**Selection from crystals that contain ruthenium by density of states near the Fermi level**

Among 12 crystals that contain ruthenium, a crystal with a density of states near the Fermi level of 0.973 states/eV per atom, within 0.040 states/eV per atom, was sought. The density of states near the Fermi level was calculated for one candidate at a time with PBEsol in SIESTA. Atomic positions and cell parameters were taken from earlier relaxations with r2SCAN. Known values of the mean atomic mass for the candidates are as follows.

| candidate | structure | mean atomic mass (u) |
|---|---|---|
| Ca2LiRuO6 | I4/m | 28.42 |
| Ru3Ge | P6_3/mmc | 93.96 |
| BaRu2O6 | P-31m | 48.38 |
| NiRuSi4 | P4/mmm | 45.35 |
| PtRu | WC type | 148.07 |
| Rh2Ru5 | C2/m | 101.60 |
| Ba2ZrRuO6 | P4/mmm | 56.29 |
| RuB2 | Pmmn | 40.90 |
| TiTaCuRu | P4mm | 98.36 |
| TiRuCN | R3m | 43.74 |
| Nb3Ru | Cmcm | 94.95 |
| TiRuWC | P-6m2 | 86.20 |

The choice of candidates relied on earlier results for crystals that contain ruthenium, in which the density of states near the Fermi level is mostly higher where the mean atomic mass is higher.

Starting with TiTaCuRu, the density of states near the Fermi level comes out as 0.614 states/eV per atom.

Too low. Moving to a higher mean atomic mass, the next candidate is PtRu (148.07 u), which yields 1.383 states/eV per atom.

The result is too high. The next candidate, Rh2Ru5, has a lower mean atomic mass (101.60 u) and gives 1.064 states/eV per atom.

The search was stopped after three runs. According to the results so far and the rule used to select candidates, the sought crystal should have a mean atomic mass in the range 98.36 u to 101.60 u. No untried candidate lies in this range, and the closest value obtained was 1.064 states/eV per atom, for Rh2Ru5.